Screening crystals that contain aluminium for a target band gap

Task: among 8 crystals that contain aluminium, locate one whose band gap lies within 0.060 eV of 0.901 eV. Each candidate gets its own LDA calculation in GPAW 26.7.0. We already have the mean atomic mass of each candidate, listed here:

| candidate | structure | mean atomic mass (u) |
|---|---|---|
| Al2NiRu | P4/mmm | 53.43 |
| Al2GaInP4 | P-42m | 45.30 |
| Al3GaSb2As2 | Cmm2 | 68.00 |
| YAl2GaN4 | P3m1 | 33.58 |
| AlGaCu2S4 | I-42m | 44.00 |
| AlMo6Sn | Pm-3 | 90.17 |
| AlGa2SbAs2 | Imm2 | 73.01 |
| Al2TeS | P4/mmm | 53.41 |

The choice follows a trend from earlier results: in crystals that contain aluminium, the mean atomic mass and band gap mostly move in opposite directions, so a higher mean atomic mass points to a smaller band gap. The calculation for Al2NiRu, our first pick, gives 0.000 eV. The result lies below the target. Next is AlGaCu2S4, whose mean atomic mass is lower (44.00 u), and it yields 0.927 eV. The result meets the target of 0.901 eV, so this crystal is the answer.